The question here is which pressure brings the volume per atom of SrO (rock salt) to 14.8 Å³, within 0.1 Å³. We answer it with SCAN calculations in VASP 6.6.1. The choice is limited to the settings that can actually be calculated, namely 0, 5, 10 and 20 GPa.

At 0 GPa, the first calculation comes out at 17.2 Å³.

With the current value too high, we can use a simple physical fact. Pressure lowers the volume per atom. Following this, the search moves to 10 GPa and obtains 15.7 Å³.

On a straight line through the last two points, the target sits at about 16.0 GPa. The closest setting available is 20 GPa, with a result of 14.8 Å³.

That is close enough, and the search ends.